Aim: find which of 8 films that contain aluminium has an electron affinity of 3.56 eV, within 0.07 eV. The electron affinity is calculated with HSE03 in the unnamed plane-wave code, one candidate at a time. These calculations start from structures relaxed with another method, PBEsol.

Earlier calculations give the band gap of each candidate. The table lists them.

| candidate | crystal structure | film | band gap (eV) |
|---|---|---|---|
| Li10V3Al5Co2O20(100) | – | 10 Å, Co at the surface | 0.4 |
| Li2VAlO4(100) | – | 10 Å, V at the surface | 2.7 |
| ScAlGaN3(11-20) | P3m1 | 4.8 Å | 2.2 |
| AlIn4As2P3(11-20) | R3m | 8.3 Å | 1.7 |
| AlGa4P5(11-20) | R3m | 3.9 Å | 2.4 |
| AlBiO3(11-20) | R-3 | 5.0 Å | 3.8 |
| AlInP2(110) | Pmc2_1 | 10.4 Å | 2.1 |
| TaAlO4(001) | C2/m | 6.1 Å | 5.8 |

The choice uses a trend seen before in films that contain aluminium. Crystals of this kind with a larger band gap mostly have a smaller electron affinity. Start with AlInP2(110). The run gives 3.70 eV. The last result is too high, so the search moves to a larger band gap. AlGa4P5(11-20) (2.4 eV) gives 3.60 eV. The result is within the tolerance. This crystal is the answer. The search took two runs.